The question is which of 8 sheets that contain selenium has an electron affinity of 5.17 eV, within 0.05 eV. The electron affinity is calculated for one candidate at a time with PBEsol+D3(BJ) in PySCF. The geometries were not optimized with the present method. They had been relaxed with PBE+D3(BJ) in advance. The band gap of each candidate is known from earlier calculations and is listed below.

| candidate | form | band gap (eV) |
|---|---|---|
| GeSnSe2S2 | 2 layers | 0.171 |
| SnSeS | single layer | 0.874 |
| Al2SeS | single layer | 1.930 |
| InSe | 2 layers | 0.947 |
| GaSe | turned 180°, Se over Se | 1.536 |
| Bi2Se3 | 2 layers | 0.466 |
| BiSb3Te4Se2 | 2 layers | 0.392 |
| In2SeS | 2 layers | 1.107 |

The choice of the next candidate is guided by earlier results for sheets that contain selenium, in which a larger band gap is mostly accompanied by a smaller electron affinity.

The first crystal taken up is GaSe, and its electron affinity is found to be 4.00 eV. As the value is too low, a candidate with a smaller band gap is selected, namely Bi2Se3, with 0.466 eV. Its result is 5.15 eV. The result matches the target of 5.17 eV within the tolerance, so this crystal is the one sought, found after two runs.